The pressure is sought at which the density of MnNi6Pt (P4/mmm) comes to 11.134 g/cm³ (tolerance 0.050 g/cm³). Method: PBE in VASP. Runs are possible only at 0, 5, 10 and 20 GPa.

At 20 GPa: 11.562 g/cm³. The value is too high. Since pressure raises the density, the next setting is 5 GPa, which gives 10.862 g/cm³.

Drawing a straight line through the last two results gives roughly 10.8 GPa. The closest setting, 10 GPa, yields 11.116 g/cm³. This is within the tolerance of the target, so the search ends.